The task is to pick, from 13 crystals that contain titanium, the one whose transverse speed of sound is 3.71 km/s within 0.09 km/s. We work through the candidates one by one, using MACE-MPA-0 in MACE 0.3.16. Before starting, it helps to list what we already know: the mean atomic mass of every candidate.

| candidate | structure | mean atomic mass (u) |
|---|---|---|
| Ti2Mo2Si5Ge3 | Amm2 | 54 |
| Ti3SnO8 | C222 | 33 |
| TiAlIr4 | F-43m | 141 |
| ZrHfTiN3 | P-3m1 | 60 |
| Na4TiSnO6 | C2 | 30 |
| ZrHfTiSe6 | P3m1 | 88 |
| Li8TiSnO8 | Amm2 | 19 |
| TiTaMo2 | Heusler | 105 |
| TiS | I4_1md | 40 |
| Ca2Ti2SO5 | Fmm2 | 29 |
| LiTiO2 | R-3m | 22 |
| TiB | rock salt | 29 |
| Ti3Co3SiGe2 | P-62m | 55 |

Among crystals that contain titanium, earlier results show that the transverse speed of sound is mostly lower when the mean atomic mass is higher. This guides our choice of candidate.

1. To begin, we take LiTiO2, which gives 3.81 km/s.
2. To bring the value down toward the target, we try Ca2Ti2SO5, with a higher mean atomic mass of 29 u. The result is 3.72 km/s.

This lies within the tolerance, so the search ends with this crystal.